This section looks for the biaxial strain in the (001) plane at which the maximum zone-centre phonon frequency without LO shift of ScAl2 (cubic Laves) is 443 cm⁻¹, within 2 cm⁻¹. All runs use PET-OMat-S in UPET. Calculations can be carried out only at the following settings: 0, +1.5, +3 and +4.5 %.

Starting at 0 %, the result is 461 cm⁻¹. With the first run at the end of the available range and its result too high, all remaining candidates lie on one side. +3 % is tried next and gives 428 cm⁻¹. Next, a linear estimate through the last two runs gives about +1.6 %, so the run is made at +1.5 %, the nearest available. It gives 444 cm⁻¹. That result lies within the tolerance, so the search stops here after three runs.